# Screening of crystals that contain hydrogen for a set volume per atom

Here, 10 crystals that contain hydrogen are candidates, and the task is to find one whose volume per atom is 13.567 Å³, within 0.200 Å³. Volume per atom is calculated for each in turn with HSE06+D3 in VASP 6.6.1.

For every candidate, the mean atomic mass is known in advance:

| candidate | mean atomic mass (u) |
|---|---|
| PdH12C12N2Cl4 (P-1) | 13.95 |
| HgH4C3I2N (P-1) | 46.22 |
| H3C4O (P2_1/c) | 8.38 |
| H4C5 (P2_1/c) | 7.12 |
| H6SeC8 (P2_1) | 12.07 |
| HC4IN (P-1) | 27.14 |
| H4CSN2 (Pnma) | 9.51 |
| H2C10SO2F4 (P-1) | 13.80 |
| GeH3F (P2_1/c) | 18.93 |
| H4C8N (P-1) | 8.78 |

In earlier results for crystals that contain hydrogen, crystals with a higher mean atomic mass mostly show a larger volume per atom, and the candidates are chosen accordingly. Starting with HgH4C3I2N, the volume per atom comes out as 18.798 Å³. Since the result is too high, HC4IN is chosen for its lower mean atomic mass (27.14 u). It gives 15.880 Å³. A straight line through the last two results puts the target at a mean atomic mass of about 12.02 u. Of those left, H6SeC8 comes nearest (12.07 u), and it gives 11.086 Å³. The last two results, joined by a straight line, suggest a mean atomic mass near 19.87 u. Next is GeH3F (18.93 u), the closest remaining, with 13.695 Å³. This matches the target of 13.567 Å³ within the tolerance, and after four runs the crystal sought has been found.